Target: an effective hole mass of 0.96 mₑ (within 0.05 mₑ) among 16 crystals that contain tin. Candidates are calculated one at a time with AM05 using VASP. Earlier calculations provide the band gap for all candidates, as shown here.

\begin{tabular}{lrr}
\hline
candidate & structure & band gap (eV) \\
\hline
Sc2Sn2Se5 & Cm & 0.47 \\
ZrHfSn2O8 & Pmm2 & 2.95 \\
Cs4Sn4Br5Cl7 & Pm & 2.56 \\
SrSnO3 & cubic perovskite & 1.29 \\
ZrSn3S8 & R-3m & 0.64 \\
Be2SiSnN4 & Ama2 & 2.23 \\
Si5Ge6Sn & C2 & 0.46 \\
SnO2 & rutile & 0.92 \\
ZrGeSn2O8 & Pmm2 & 0.86 \\
NaSnP & P6\_3mc & 0.62 \\
SiSnC2 & P3m1 & 1.07 \\
Si6GeSnO16 & Fmmm & 3.53 \\
Si2GeSnO8 & Imm2 & 2.54 \\
ZrHfSn2O6 & R3m & 2.74 \\
HfSnC2 & P-4m2 & 0.55 \\
BaSn2PbO6 & Amm2 & 1.26 \\
\hline
\end{tabular}

The candidates are crystals that contain tin. Earlier results for crystals that contain tin indicate that a larger band gap mostly comes with a larger effective hole mass, and this guides which candidate is tried.

A first calculation for BaSn2PbO6 yields 1.37 mₑ.

The result exceeds the target. Next is ZrGeSn2O8, whose band gap is smaller at 0.86 eV, and it gives 1.69 mₑ.

ZrGeSn2O8 does not follow the rule of thumb, and the band gap evidently is not all that matters. The search goes on. The next candidate, Sc2Sn2Se5, has a smaller band gap of 0.47 eV and gives 0.52 mₑ.

By linear estimate from the last two results, the target lies near a band gap of 0.62 eV. The closest remaining candidate, NaSnP at 0.62 eV, gives 0.47 mₑ.

NaSnP goes against the expected trend and lands further from the target. The band gap alone does not decide, and the search goes on. The next candidate, ZrSn3S8, has a larger band gap of 0.64 eV and gives 0.92 mₑ.

This matches the target of 0.96 mₑ within the tolerance, so the crystal is the one looked for.